Minimum direct gap of crystals of space group R32: search for a set value

Task: among 17 crystals of space group R32, find one with a minimum direct gap of 3.919 eV (tolerance 0.200 eV). Method: PBE, in GPAW, one candidate per run. Before these calculations, the structures had been relaxed with PBEsol. Known in advance, the mean atomic mass of every candidate:

| candidate | mean atomic mass (u) |
|---|---|
| LiTa2AgO6 | 57.3 |
| YAlSe3 | 70.6 |
| RbLiTa2O6 | 55.0 |
| SrZrAl2O6 | 32.9 |
| AlIn3O6 | 46.7 |
| NaLiTa2O6 | 48.8 |
| ScGaO3 | 32.5 |
| LaYGa2O6 | 46.3 |
| LiTa2CuO6 | 52.8 |
| BaAl2SnO6 | 40.6 |
| ScAlO3 | 24.0 |
| Ta2CuAgO6 | 62.9 |
| BaHfAl2O6 | 46.6 |
| AlGaO3 | 28.9 |
| KLiTa2O6 | 50.4 |
| CaZrCo2O6 | 34.5 |
| ZnSiO3 | 28.3 |

In earlier results for crystals of space group R32, the minimum direct gap is mostly smaller where the mean atomic mass is higher. This is used to select among the candidates.

First candidate: BaHfAl2O6, with a minimum direct gap of 3.299 eV. Since the last result is too low, the next candidate has a lower mean atomic mass: LaYGa2O6, at 46.3 u, giving 3.929 eV. The result matches the target 3.919 eV, so this is the crystal looked for. The search stops after two runs.